# The volume per atom of ReMoS4 (P-3m1) as a function of pressure

At which pressure does ReMoS4 (P-3m1) reach a volume per atom of 15.7 Å³, within 0.1 Å³? We answer this with PBE+D3(BJ) calculations in VASP. Any run has to use one of 0, 2, 4 and 6 GPa.

At 4 GPa, the first result is 16.1 Å³. It is known that pressure lowers the volume per atom. As the current value is too high, the search moves to 6 GPa and obtains 15.7 Å³. The search ends at 6 GPa with 15.7 Å³, after two runs.